Setting the mean nearest-neighbour distance of FeCo (Cmmm) by adjusting the thickness of a film with (010) faces

We look for the thickness of a film with (010) faces that brings the mean nearest-neighbour distance of FeCo (Cmmm) to 2.428 Å, allowing a deviation of 0.002 Å. Each run uses PET-OMat-S in UPET 0.3.1. The available settings are 4, 8, 11.9 and 15.9 Å, and no other values can be run.

Starting at 4 Å, we obtain 2.395 Å.

Next comes 8 Å, which gives 2.418 Å. It is chosen because the first run, made at the extreme setting, gave a value that was too low, so only settings on the opposite side are left to try.

The last step went the right way but not far enough, so the next run is at 11.9 Å, further on. It gives 2.429 Å.

This is within the tolerance of the target, so the search ends here.